The aim is to find the biaxial strain in the (010) plane at which BaMgMnO3 (Imm2) has a mean nearest-neighbour distance of 2.16 Å within 0.01 Å, using rigid-ion Morse calculations in LAMMPS 22 Jul 2025. Runs are available only at -3, -2, -1 and 0 %.

At 0 %, the starting point, the result is 2.18 Å. Because stretching a crystal usually moves its atoms apart, a value that is too high calls for a move toward -1 %. That run gives 2.16 Å. This meets the target of 2.16 Å within the allowed deviation. No further runs are needed.